**Crystals that contain carbon screened for a wanted shear modulus**

This section identifies which of 12 crystals that contain carbon has a shear modulus of 134.3 GPa, within 5.0 GPa. We calculated candidates one by one with PET-OMAD-S in UPET.

For each candidate, the formation energy is known from earlier calculations, as shown in the following table.

| candidate | structure | formation energy (eV/atom) |
|---|---|---|
| HfTaC2 | P4/mmm | -0.889 |
| NbAlC2 | P6_3mc | 0.122 |
| Ta3VC4 | Pmmm | -0.620 |
| Si5C | P3m1 | 0.237 |
| Zr3TaC4 | Pm-3m | -0.911 |
| SiC | R-3m | 0.027 |
| ZrHf2BC2 | P3m1 | -0.788 |
| NbWSi2C4 | P3m1 | 0.126 |
| Ge7C | C2/m | 0.244 |
| W2C | P-31m | -0.071 |
| Nb4CN3 | P4/mmm | -1.050 |
| Ti2WMoCN | Pmm2 | -0.710 |

The choice of candidates followed a trend from earlier results for crystals that contain carbon. In these, the shear modulus mostly falls as the formation energy rises.

NbWSi2C4 was calculated first. It gives 38.0 GPa.

To raise the result, we chose ZrHf2BC2, whose formation energy is lower (-0.788 eV/atom). This gives 134.2 GPa.

This crystal meets the target of 134.3 GPa, and the search ends.